### Finding the thickness of a film with (10-10) faces that gives CdSe (wurtzite) a chosen electron affinity

At what thickness of a film with (10-10) faces does the electron affinity of CdSe (wurtzite) come to 4.514 eV, give or take 0.040 eV? This search answers the question with MS2 calculations run in VASP. The crystal structures used here had been relaxed beforehand with r2SCAN. Runs are available at 3.8, 7.6, 11.4 and 15.2 Å and at no other settings.

The first run, at 7.6 Å, gives 4.242 eV. The result is lower than wanted. Which way to move is not yet known from one run, so the next calculation is at 11.4 Å. It gives 4.404 eV. The last step did not go far enough, although its direction was right. A run further along, at 15.2 Å, yields 4.521 eV. This is within the tolerance, so the search is complete.

Each of the runs above appears in the table below, in the order it was made.

```
thickness (Å)  electron affinity (eV)
7.6                             4.242
11.4                            4.404
15.2                            4.521
```